### Selection by band gap from crystals of three elements

Among 10 crystals of three elements, which one has a band gap of 3.5 eV to within 0.1 eV? I find out by calculating candidates one by one with LDA, in GPAW 26.7.0. Before these calculations I relaxed the crystal structures with a different method, PBEsol. Known beforehand is the mean atomic mass of each candidate. It is listed here.

```
candidate  structure  mean atomic mass (u)
FeNi6Sb       P4/mmm                    66
Al2SbAs         Pmm2                    63
Fe3Pd3Pt2      P-4m2                   110
TaAl6W          C2/m                    66
SrZrO3          Pnma                    45
HfTa2O6       I4/mmm                    71
SnSiO4        I4_1md                    35
GaBN2           P3m1                    27
MgSnN2        Pna2_1                    43
MgCdTe2        P-4m2                    98
```

Among crystals of three elements, a higher mean atomic mass has mostly gone with a smaller band gap in earlier results. I let this guide which candidate to try. For HfTa2O6, the first candidate, the result is 0.0 eV. The result stays under the target, so the next candidate should have a lower mean atomic mass. For GaBN2, with 27 u, I get 3.5 eV. So GaBN2 is the answer, with 3.5 eV, found in two runs.